For Zn2TeS (P3m1), I look for the biaxial strain in the (0001) plane that brings the mean nearest-neighbour distance to 2.422 Å, with a tolerance of 0.001 Å. Each run is a PBE calculation in GPAW. For this question, I am limited to -3, -2, -1 and 0 %.

My first run is at -3 %. The result is 2.413 Å. My result is too low at this point. Since stretching a crystal usually moves its atoms apart, the next setting should be -1 %. It gives 2.431 Å.

A linear estimate based on the last two runs gives about -2.0 %. Since -2 % is the nearest setting available, I run it and find 2.422 Å. The result is close enough to the target, so I end the search after three runs.